Screening single layers by ionisation energy

Which of these 10 single layers reaches an ionisation energy of 6.71 eV, within 0.08 eV? We find out by running PBE0@PBE in GPAW on one candidate after another. For the structures, we relied on a prior relaxation with rev-vdW-DF2. For reference, these are the band gaps of the candidates from earlier calculations.

| candidate | band gap (eV) |
|---|---|
| WTe2 | 2.34 |
| WS2 | 3.06 |
| GeSnTe2 | 1.69 |
| WMoTe2Se2 | 2.40 |
| InBr | 3.93 |
| MoTe2 | 2.33 |
| Na2ReI6 | 3.23 |
| WSe2 | 2.88 |
| PbBr2 | 4.42 |
| PtSnS4 | 2.75 |

Earlier results for single layers show that those with a larger band gap mostly have a higher ionisation energy. We use this to guide the choice.

1. Starting with WMoTe2Se2, we get 5.39 eV.
2. Below the target, so we choose Na2ReI6, whose band gap of 3.23 eV is larger, and obtain 7.35 eV.
3. The last two results, joined by a straight line, suggest a band gap of about 2.96 eV. Nearest among the rest is WSe2 with 2.88 eV, and it comes out at 5.71 eV.
4. Drawing a straight line through the two latest results, we expect the target near a band gap of 3.09 eV. We take WS2 (3.06 eV) and get 6.28 eV.

Let's close this search. Our rule and the runs so far tell us the right crystal should sit between 3.06 eV and 3.23 eV in band gap. There is no remaining candidate in that interval. Of everything we computed, WS2 came closest, with 6.28 eV.